### Screening of films with (110) faces for a chosen value of the electron affinity

I ask which of 12 films with (110) faces has an electron affinity of 0.8 eV, within 0.1 eV, and calculate the electron affinity one candidate at a time with HSE06@PBE in GPAW 26.7.0. The structures used here had been relaxed beforehand with PBE, a different method. The band gap of each candidate is known from earlier calculations and is listed in the table below.

```
candidate,crystal structure,film,band gap (eV)
GaAs(110),zinc blende,8.1 Å,1.67
MgO(110),rock salt,9.0 Å,3.62
Cs2HgO2(110),I4/mmm,12.8 Å,3.54
SnSiO4(110),I4_1/amd,4.6 Å,3.23
BaSe(110),rock salt,18.9 Å,2.47
BaSrCl4(110),–,"10 Å, Sr at the surface",5.81
CdTe(110),–,"9 Å, Te at the surface",2.01
InP(110),zinc blende,4.2 Å,2.46
LiCl(110),rock salt,14.6 Å,6.43
SrF2(110),fluorite,10.4 Å,7.42
SnPbTe2(110),P4/mmm,13.0 Å,1.07
CdSe(110),zinc blende,6.6 Å,2.20
```

For films with (110) faces, earlier results indicate that the electron affinity is mostly smaller where the band gap is larger. This guides my choice.

For the first candidate, CdSe(110), the calculation gives 4.0 eV.

Since the value is too high, the next candidate should have a larger band gap. I take LiCl(110) (6.43 eV), which yields 1.4 eV.

The last two results, joined by a straight line, place the target at a band gap of roughly 7.41 eV. I take SrF2(110), whose band gap of 7.42 eV is closest, and obtain 0.8 eV.

I therefore take this crystal as the one I was looking for, since its result meets the target within the tolerance. In total I made three runs.